Finding the strain along [110] under uniaxial stress that gives MgHg4Te4Se (I-4) a chosen volume per atom

For MgHg4Te4Se (I-4), the volume per atom should reach 35.110 Å³, give or take 0.010 Å³. The setting varied is the strain along [110] under uniaxial stress, and each run uses PBE in VASP. Runs are available only at the following settings: -1.5, -0.75, 0, +0.75 and +1.5 %.

The search starts at +0.75 %, which gives 35.171 Å³. Going to 0 % is the natural next step, because the value is too high and stretching a crystal usually gives it more volume. The run at 0 % gives 35.108 Å³. That falls within the tolerance, which completes the search in two runs. An interpolation between the runs puts the point of exactly 35.110 Å³ at about +0.024 %.